### Screening crystals of space group Pmc2_1 for a target isotopically pure lattice thermal conductivity at 300 K

Which of 8 crystals of space group Pmc2_1 has an isotopically pure lattice thermal conductivity at 300 K of 62.77 W/(m K), within 2.00 W/(m K)? The candidates are calculated one by one with PET-OMat-S in UPET.

The mean atomic mass of each candidate is already known and is listed below.

```
candidate	mean atomic mass (u)
Ga2PN	46.1
GaInSbAs	95.3
InAlN2	42.5
MgCdTe2	98.0
GaInAsP	72.6
HgCdTe2	142.1
ZnCdTe2	108.2
GaAlN2	31.2
```

In earlier results for crystals of space group Pmc2_1, the mean atomic mass and the isotopically pure lattice thermal conductivity at 300 K mostly move in opposite directions: a higher mean atomic mass goes with a lower isotopically pure lattice thermal conductivity at 300 K. This is used to select candidates. For GaAlN2, the first candidate, the calculated isotopically pure lattice thermal conductivity at 300 K is 117.93 W/(m K). This is too high, so a crystal with a higher mean atomic mass is taken next: GaInAsP, whose mean atomic mass is 72.6 u. It gives 20.20 W/(m K). A straight line through the last two results puts the target at a mean atomic mass of about 54.6 u. Of those left, Ga2PN comes nearest (46.1 u), and it gives 48.53 W/(m K). A straight line through the last two results puts the target at a mean atomic mass of about 32.8 u. InAlN2 comes nearest among those left, at 42.5 u. It gives 62.23 W/(m K). This crystal is the one looked for, and no further candidates need to be examined.